# Looking through crystals of two elements for a crystal of the right Fermi velocity

Among 11 crystals of two elements, the goal is a Fermi velocity of 2.630 ×10⁵ m/s, within 0.100 ×10⁵ m/s. Candidates are calculated individually with LDA using FLEUR MaX-R8.1. All structures used here come from an earlier relaxation with PBE+D3(BJ).

Here is the mean atomic mass of every candidate, which is already available.

```json
[
  {"candidate": "CuCl2", "structure": "P4/mmm", "mean atomic mass (u)": 44.8},
  {"candidate": "WGe2", "structure": "I4/mmm", "mean atomic mass (u)": 109.7},
  {"candidate": "TaS2", "structure": "R3m", "mean atomic mass (u)": 81.7},
  {"candidate": "GaS", "structure": "zinc blende", "mean atomic mass (u)": 50.9},
  {"candidate": "Ca2P", "structure": "R-3m", "mean atomic mass (u)": 37.0},
  {"candidate": "Ca2O", "structure": "R-3m", "mean atomic mass (u)": 32.1},
  {"candidate": "NbSe2", "structure": "CdI2 type", "mean atomic mass (u)": 83.6},
  {"candidate": "InAs", "structure": "P4/nmm", "mean atomic mass (u)": 94.9},
  {"candidate": "CoS", "structure": "P4/nmm", "mean atomic mass (u)": 45.5},
  {"candidate": "MoN", "structure": "NiAs type", "mean atomic mass (u)": 55.0},
  {"candidate": "NbO2", "structure": "R-3m", "mean atomic mass (u)": 41.6}
]
```

In crystals of two elements, the mean atomic mass and Fermi velocity have tended to move together in earlier results: a higher mean atomic mass mostly means a higher Fermi velocity. That guides the search. I started with Ca2O, whose Fermi velocity comes out as 2.343 ×10⁵ m/s. Since the result is too low, I moved to a crystal with a higher mean atomic mass, namely NbO2 (41.6 u), which gives 2.713 ×10⁵ m/s. That is within tolerance, so this crystal is the answer to the search.